Among 14 crystals that contain barium, we looked for a crystal with an elastic constant C13 of 28 GPa, within 3 GPa. Each candidate was calculated separately with MACE-MPA-0 in MACE. The formation energy of each candidate was already known from earlier calculations and is listed below.

| candidate | formation energy (eV/atom) |
|---|---|
| Ba2NbBiO6 (P4/mmm) | -2.474 |
| Ba4Zr5PbO15 (P4/mmm) | -3.212 |
| BaCaRu2O6 (P4/mmm) | -1.837 |
| Ba2Te3 (I4_1md) | -1.429 |
| BaSiSO2 (P4/mmm) | -1.728 |
| Ba3TaSn2O9 (P4/mmm) | -2.601 |
| BaCd2SbP (P3m1) | -0.542 |
| BaTiAl2O6 (R-3) | -3.125 |
| Ba2TiSnO6 (P4/mmm) | -2.768 |
| BaMgPCl (P4/nmm) | -1.326 |
| BaBe2As2 (I4/mmm) | -0.618 |
| BaMg4 (I4/mmm) | 0.012 |
| Ba2TiMoS6 (P-3m1) | -1.423 |
| BaSrRuO4 (I4mm) | -2.169 |

Previous results for crystals that contain barium pointed to a lower elastic constant C13 in those with a higher formation energy, and this served as the guide for the search.

1. The calculation for the first candidate, BaSiSO2, gave 56 GPa.
2. Because the last result was too high, BaBe2As2, with a higher formation energy of -0.618 eV/atom, was calculated next and gave 53 GPa.
3. With the result too high, we chose BaMg4, whose formation energy of 0.012 eV/atom was higher. Its calculation gave 20 GPa.
4. That was too low, so a crystal with a lower formation energy came next: BaCd2SbP, whose formation energy was -0.542 eV/atom. It gave 28 GPa.

This crystal met the requirement, and no further candidates were checked.